The biaxial strain in the (0001) plane at which the minimum direct gap of NaLiS2 (P6_3/mmc) reaches 1.404 eV, within 0.008 eV, is sought here by calculations with r2SCAN in VASP. The settings considered here are restricted to 0, +0.75, +1.5 and +2.25 %.

A first calculation at 0 % gives 1.286 eV. The first calculation used the setting at one end of the range and gave a value below the target. The search was accordingly restricted to the remaining side, where +1.5 % yielded 1.399 eV. With this value, the target of 1.404 eV is met within the tolerance, so the search was ended after two runs.